The aim is to find the pressure at which the lattice parameter b of ZnSnO2 (P2_1/m) comes to 3.316 Å, within 0.010 Å, using MACE-MPA-0+D3(BJ) calculations in MACE. Calculations can be carried out only at the following settings: 0, 5, 10 and 15 GPa.

The search starts at 5 GPa, which gives 3.214 Å.

Physically, pressure usually shortens the lattice parameters. The value so far being too low, the next run uses 0 GPa and produces 3.321 Å. This meets the target of 3.316 Å within the tolerance, and no further runs are needed after two runs.